Target: a band gap of 1.29 eV for WS2 (P6_3/mmc), within 0.02 eV. Setting varied: strain along [1-100] under uniaxial stress. Method: TASK in GPAW 26.7.0. The crystal structures were relaxed with r2SCAN+D3(BJ) before these calculations. Values are available at -1, 0, +1 and +2 %. Other settings have no entries.

At 0 %, the first run gives 1.33 eV. This is above the target, and the direction is not yet known. The next run is at -1 % and gives 1.34 eV. Going the other way, the next run is at +2 %. It gives 1.14 eV. Since the target lies between the runs at 0 % and +2 %, we try +1 %. The result is 1.23 eV. The results for 0 % and +1 % lie on either side of 1.29 eV. No setting lies between them. Neither result is within the tolerance. The best one is 0 %, which gives 1.33 eV. A straight line gives about +0.4 % for the target.